For ZnCdO2 (P3m1), the biaxial strain in the (0001) plane is sought at which the mean nearest-neighbour distance equals 2.0246 Å within a tolerance of 0.0010 Å. The mean nearest-neighbour distance is calculated with PBEsol using VASP. Calculations are available only at -2.4, -1.2, 0, +1.2 and +2.4 %.

The search begins at 0 %, where the result is 2.0181 Å. The value obtained so far is too low. Since stretching a crystal usually moves its atoms apart, the next setting is +2.4 %, which gives 2.0305 Å. On a linear estimate from the last two points, the target would be met at about +1.3 %. A run at +1.2 %, the nearest setting available, gives 2.0244 Å. This is within the tolerance of the target, and the search ends here.